### CoNi2RuSi8 (R-3m): setting the change in volume per atom by pressure

For CoNi2RuSi8 (R-3m), we search for the pressure that gives a change in volume per atom of -5.95 %, with a tolerance of 0.20 %. The calculations use PBEsol in CP2K. Calculations are limited to this set: 3, 6, 9 and 12 GPa.

Starting at 9 GPa, we obtain -4.55 %.

The value is above the target, but from a single run we cannot tell the direction. A second run at 12 GPa gives -5.82 %. This is within the tolerance of the target, so the search stops here.